# Screening of crystals of two elements with respect to band gap

The aim was to find which of 11 crystals of two elements has a band gap of 5.625 eV to within 0.200 eV. Candidates were calculated one after another with Quantum ESPRESSO at the WC level. The crystal structures had been relaxed beforehand with PBE. The following table gives the known mean atomic mass for each candidate.

| candidate | structure | mean atomic mass (u) |
|---|---|---|
| Al4W | I4/m | 58.35 |
| V2O3 | Ia-3 | 29.98 |
| MnS | NiAs type | 43.50 |
| ZrO2 | fluorite | 41.07 |
| PtTe2 | CdI2 type | 150.09 |
| RuSi | P2_13 | 64.58 |
| SiO2 | P3_221 | 20.03 |
| Si3N4 | I-43d | 20.04 |
| GaN | zinc blende | 41.87 |
| W3Mo2 | Fmmm | 148.68 |
| SnO2 | rutile | 50.24 |

Candidates were selected with the help of earlier results for crystals of two elements, which show that a higher mean atomic mass mostly coincides with a smaller band gap. The search was started with GaN, giving 1.442 eV. As the value was too low, SiO2 was taken next because of its lower mean atomic mass of 20.03 u. A value of 5.637 eV was obtained. This crystal is therefore the one that was sought, and the search was ended.